Search among crystals that contain sulfur for a specified density

Among 16 crystals that contain sulfur, the one with a density of 6.7 g/cm³, within 0.1 g/cm³, was sought. The density was calculated for one candidate at a time with PET-MAD-S 1.6 in UPET. The candidates are listed below together with their known mean atomic mass.

| candidate | structure | mean atomic mass (u) |
|---|---|---|
| Zn7HgSe4S4 | Pm | 69 |
| Ge2Pb2TeSe2S | P4/mmm | 110 |
| InSbS2O2 | Cmmm | 55 |
| ZnHgSeS | R3m | 94 |
| ZnCdSeS | P3m1 | 72 |
| K4Ta3NbS12 | R3m | 59 |
| Na2SrSiS4 | P-42_1m | 36 |
| In4Te2SeS | I-4m2 | 103 |
| SnPb7Se4S4 | Cmmm | 126 |
| TiAg4S4 | I-42m | 68 |
| Zn6TeSe2S3 | P3m1 | 65 |
| Mg4PbS5 | I4/mmm | 46 |
| Cd3SeS2 | C2/m | 80 |
| Hg3Se2S | P-3m1 | 132 |
| CdS | zinc blende | 72 |
| Sn3Se2S | Cmcm | 91 |

The selection was guided by earlier results for crystals that contain sulfur, in which a higher mean atomic mass is mostly accompanied by a higher density. The search was begun with Zn6TeSe2S3, for which 4.9 g/cm³ was obtained. As the value fell short of the target, ZnHgSeS, whose mean atomic mass is higher at 94 u, was calculated next and gave 6.4 g/cm³. A straight line through the last two results places the target at a mean atomic mass of about 100 u. Of the remaining candidates, In4Te2SeS comes nearest (103 u), and it gave 6.3 g/cm³. Contrary to expectation, the result for In4Te2SeS lies further from the target, so the mean atomic mass alone is not decisive. Further candidates were then calculated. As the value fell short of the target, Ge2Pb2TeSe2S, whose mean atomic mass is higher at 110 u, was calculated next and gave 6.7 g/cm³. Since the result corresponds to the target of 6.7 g/cm³, this crystal was taken as the one sought.